Using PBE in VASP 6.6.1, we go through 15 crystals of two elements one at a time, looking for a longitudinal speed of sound of 16.20 km/s within 0.30 km/s. Here are the candidates with their known mean atomic mass:

<table>
<tr><th>candidate</th><th>structure</th><th>mean atomic mass (u)</th></tr>
<tr><td>CoAg</td><td>P4/nmm</td><td>83.4</td></tr>
<tr><td>NbTe4</td><td>P4/mcc</td><td>120.7</td></tr>
<tr><td>BN</td><td>wurtzite</td><td>12.4</td></tr>
<tr><td>Au3Pd</td><td>Cu3Au type</td><td>174.3</td></tr>
<tr><td>TiO</td><td>Pm-3m</td><td>31.9</td></tr>
<tr><td>CeS</td><td>rock salt</td><td>86.1</td></tr>
<tr><td>MnCo</td><td>CsCl type</td><td>56.9</td></tr>
<tr><td>NiPd3</td><td>Cu3Au type</td><td>94.5</td></tr>
<tr><td>Cu3Au</td><td>Cu3Au type</td><td>96.9</td></tr>
<tr><td>WSn2</td><td>P6_222</td><td>140.4</td></tr>
<tr><td>KCl</td><td>CsCl type</td><td>37.3</td></tr>
<tr><td>SiC</td><td>Imm2</td><td>20.0</td></tr>
<tr><td>Si3N4</td><td>P6_3/m</td><td>20.0</td></tr>
<tr><td>Rh3Ge</td><td>Cu3Au type</td><td>95.3</td></tr>
<tr><td>NbAs</td><td>I4_1md</td><td>83.9</td></tr>
</table>

Among crystals of two elements, a higher mean atomic mass mostly goes with a lower longitudinal speed of sound, according to earlier results. That helps us pick the next candidate.

We begin with TiO, which gives 7.63 km/s. Since the result is below the target, we pick SiC, with a lower mean atomic mass of 20.0 u. Result: 11.11 km/s. Below the target, so we choose BN, whose mean atomic mass of 12.4 u is lower, and obtain 16.01 km/s. This crystal meets the target, and we stop after three runs.